Matching a wanted band gap within crystals that contain sulfur

Out of 14 crystals that contain sulfur, we want the one with a band gap of 2.92 eV, within 0.10 eV. Candidates are calculated in turn with DD-r2SCANH, using VASP 6.6.1. The crystal structures were relaxed beforehand with HSE06, a different method from the one used here. We already have the mean atomic mass of each candidate, shown below.

| candidate | mean atomic mass (u) |
|---|---|
| AlAgS2 (I-42d) | 49.74 |
| AgCSN (R3m) | 41.49 |
| Al2CuAsS2 (I-4m2) | 42.76 |
| CaAu2SiS4 (I222) | 73.79 |
| Mg2SeS (P-4m2) | 39.91 |
| ZnS (P4_2/mnm) | 48.72 |
| CdCu2SiS4 (Pmn2_1) | 49.48 |
| MnCu2SiS4 (Pmn2_1) | 42.29 |
| CdS (wurtzite) | 72.23 |
| Zn6TeS5 (P31m) | 56.68 |
| MgCdS2 (P3m1) | 50.21 |
| SiS2 (I-42d) | 30.74 |
| Al2AgAuS4 (I-4) | 60.88 |
| Sn2SeS3 (R-3m) | 68.76 |

In earlier results for crystals that contain sulfur, the band gap was mostly smaller where the mean atomic mass was higher. This tells us which candidate to try next.

First up is MgCdS2, which gives 3.83 eV. Above the target, so a higher mean atomic mass is next: Al2AgAuS4 with 60.88 u. Result: 2.87 eV. That is close enough to 2.92 eV. This crystal is the answer, and the search took two runs.